This protocol describes a search for the strain along [110] under uniaxial stress at which the uniaxial stress of Na2Te (antifluorite) equals -0.23 GPa within 0.05 GPa. All runs use PBEsol in VASP 6.6.1. The runs can only be carried out at the following settings: -1.6, -0.8, +0.8 and +1.6 %.

At +1.6 %, the first calculation gives 0.48 GPa.

Known from physics: more stretching needs more tensile stress. With the current value too high, the search moves to -0.8 % and obtains -0.24 GPa.

With this, the target of -0.23 GPa is met within the tolerance, and the search stops.